Finding the strain along [0001] under uniaxial stress at which NiO (R-3m) reaches a target uniaxial stress

The aim of this numerical experiment is to find the strain along [0001] under uniaxial stress at which the uniaxial stress of NiO (R-3m) reaches -6.662 GPa, within 0.700 GPa, using rigid-ion Morse calculations in LAMMPS 22 Jul 2025. Only the settings -2.4, -1.2, +1.2 and +2.4 % are admissible in the runs, which means that the search proceeds over these values alone.

At -1.2 %, the starting point of the search, the result is -3.461 GPa. As the current result is too high and more stretching needs more tensile stress, the search continues on the side this indicates, with -2.4 %. That run gives -6.833 GPa. The result therefore agrees with the target of -6.662 GPa within the tolerance, and no further runs are needed.